The task: find the biaxial strain in the (110) plane that gives TiCo3 (Cu3Au type) a density of states near the Fermi level of 1.413 states/eV per atom, within 0.007 states/eV per atom. We use LDA in VASP. Only the settings -3, -1.5, 0, +1.5 and +3 % are available for a run, and the search stays within them.

At 0 %, the first calculation yields 1.369 states/eV per atom.

The value is too low, but one run cannot tell us the direction. So we try -1.5 % and obtain 1.328 states/eV per atom.

A linear estimate from the last two runs puts the target near +1.6 %. We run the nearest available setting, +1.5 %, and obtain 1.414 states/eV per atom.

This lies within the tolerance, so the search stops after three runs.